We look for the pressure at which the elastic constant C12 of MoSi2 (I4/mmm) equals 141.22 GPa, allowing a tolerance of 3.00 GPa. The answer comes from calculations with PBEsol in VASP. Keep in mind that runs exist only for 0, 5, 10 and 15 GPa, so the answer must be one of these settings.

A first calculation at 0 GPa yields 121.01 GPa. Run one used an extreme setting and fell short of the target. With only one direction left to try, 5 GPa came next and gave 139.81 GPa. This is close enough to 141.22 GPa to stop, after two runs in total.